### Finding the share of Pb replaced by Ba that gives Pb2SO5 (C2/m) a target formation energy

I wanted to find the share of Pb replaced by Ba at which the formation energy of Pb2SO5 (C2/m) reaches −1.83 eV/atom, within 0.05 eV/atom, using PW91 calculations in SIESTA 5.4.2. In this setup, runs are possible only at 0, 25, 50, 75 and 100 %.

The first run, at 75 %, gave −2.10 eV/atom. The value is below the target. To find the direction, I tried 50 %, which gave −1.84 eV/atom. With −1.84 eV/atom at 50 %, the target of −1.83 eV/atom is met after two runs.